### Which strain along [0001] under uniaxial stress gives CdS (P6_3mc) the transverse strain we want

What strain along [0001] under uniaxial stress puts the transverse strain of CdS (P6_3mc) at 0.27 %? Within 0.05 % is good enough. We try settings one by one with PBEsol in GPAW. The choices are -1.5, -0.75, +0.75 and +1.5 %. Those are the only settings we can run.

We start at +1.5 %. That gives −0.47 %. Our value is too low. Because a crystal that is stretched in one direction usually shrinks across it, the next step is +0.75 %. It gives −0.24 %. Draw a straight line through the last two runs. It hits the target at about −0.91 %. The nearest setting we can use is −0.75 %. There we get 0.24 %. That is inside the tolerance. We end the search after three runs.